# Finding the strain along [110] under uniaxial stress that gives Cr4AlCuSe8 (F-43m) a target uniaxial stress

Target: a uniaxial stress of 1.9 GPa for Cr4AlCuSe8 (F-43m), within 0.2 GPa. Setting varied: strain along [110] under uniaxial stress. Each run is calculated with PBEsol in GPAW. Calculations can be performed at -2, -1, +1 and +2 % only.

A first calculation at −2 % gives −1.9 GPa. The result is too low, and because more stretching needs more tensile stress, the search moves to +1 %. This run gives 0.9 GPa. A straight line through the last two runs reaches the target at about +2.1 %. The nearest available setting is +2 %, which gives 1.8 GPa. With this result inside the tolerance, the workflow finishes after three runs.

The table below lists all runs described above, in the order in which they were made.

| strain (%) | uniaxial stress (GPa) |
|---|---|
| −2 | −1.9 |
| 1 | 0.9 |
| 2 | 1.8 |